Which of 11 films that contain antimony has an ionisation energy of 4.2 eV, within 0.1 eV? This is answered by calculating the ionisation energy of one candidate at a time, with PBEsol in Quantum ESPRESSO.

Earlier calculations give the band gap for every candidate, as shown in the following table.

```
candidate	crystal structure	film	band gap (eV)
SrCuSb(11-20)	P6_3/mmc	6.7 Å	0.3
Na6BiSb(11-20)	P-6m2	10.7 Å	0.3
GaIn4Sb3As2(11-20)	R3m	8.9 Å	0.8
KSbO2(001)	C2/c	4.6 Å	2.3
Al3Sb2As(010)	Imm2	12.7 Å	0.6
Sb4Te3Se3(110)	P-1	7.0 Å	0.7
Ga3SbAs2(10-10)	–	10 Å, Sb at the surface	0.2
In2SbP(110)	–	9 Å, P at the surface	0.5
Al2SbP(11-20)	P3m1	4.1 Å	1.7
Al3SbAs2(010)	Imm2	12.4 Å	0.5
Sb2Te2Se(010)	C2/m	6.3 Å	0.3
```

Among films that contain antimony, earlier results suggest that a larger band gap mostly goes with a higher ionisation energy. The search uses this to choose the next candidate.

The search begins with Al3Sb2As(010), which gives 4.9 eV. That is above the target. The next candidate therefore has a smaller band gap: Ga3SbAs2(10-10), at 0.2 eV, which gives 4.2 eV. The target is met by Ga3SbAs2(10-10), with a result of 4.2 eV. This took two runs.